**Setting the minimum direct gap of Ta2O5 (Pmm2) by way of the biaxial strain in the (001) plane**

At which biaxial strain in the (001) plane does the minimum direct gap of Ta2O5 (Pmm2) reach 2.603 eV, within 0.020 eV? Calculations with PBE in CP2K should answer this. The crystal structures were relaxed beforehand with PBEsol. Calculations can be done at 0, +1, +2 and +3 % and at no other setting.

The first run, at 0 %, gives 2.761 eV.

Too high on the first run, at the edge of the range. Only one direction is left to search. With +2 %, the result is 2.591 eV.

That is within the tolerance, so the search stops here.